**YSc2InN4 (I-4m2): determination of the strain along [110] under uniaxial stress required for a specified density**

This memo sets out a search for the strain along [110] under uniaxial stress giving YSc2InN4 (I-4m2) a density of 5.840 g/cm³ within 0.005 g/cm³, using PBEsol calculations in VASP. For this study, calculations are possible at -1.6, -0.8, 0, +0.8 and +1.6 % and at no other setting.

At 0 % the result is 5.867 g/cm³. The result stands too high, and stretching a crystal usually lowers its density. On that basis +1.6 % is chosen next and gives 5.814 g/cm³. A straight line through the last two runs suggests +0.82 %. The nearest setting that can be used is +0.8 %, giving 5.840 g/cm³. That lies within tolerance, and no further runs are needed.